Calculations with SevenNet-l3i5 in SevenNet are used to search 12 crystals that contain tantalum for one whose longitudinal speed of sound comes to 5.06 km/s, allowing a deviation of 0.10 km/s, with one candidate calculated at a time. Earlier calculations have already provided the volume per atom for every candidate, and these values are collected below.

```
candidate	structure	volume per atom (Å³)
TiTa3Al2C2	P3m1	14.39
LuTa2AlO8	P2	11.55
TaNb2CN2	P-6m2	11.28
HfTaSiC	R3m	14.80
K2TaSbO6	P4/mmm	13.03
Ta2NbCN2	P3m1	11.20
La2TaNbO8	C2	14.17
TaVCo6	P-6m2	11.50
LuTaSi2O8	I-4m2	11.01
LaTaTe2O2	R-3m	20.79
Ta6Nb	C2/m	18.32
TaMnAlIr	F-43m	14.45
```

For crystals that contain tantalum, earlier results indicate that a larger volume per atom mostly comes with a lower longitudinal speed of sound. This relation is used to direct the search. Starting with K2TaSbO6, the calculation gives a longitudinal speed of sound of 7.16 km/s. Because the value exceeds the target, Ta6Nb is tried next, since its volume per atom of 18.32 Å³ is larger. It returns 3.79 km/s. The result lies below the target, so the next candidate should have a smaller volume per atom. This is TaMnAlIr, whose volume per atom is 14.45 Å³, and it yields 4.03 km/s. Since this is too low, a crystal with a smaller volume per atom is taken next: La2TaNbO8, with a volume per atom of 14.17 Å³, which gives 5.10 km/s. The search therefore ends with this crystal, which matches the target of 5.06 km/s after four runs.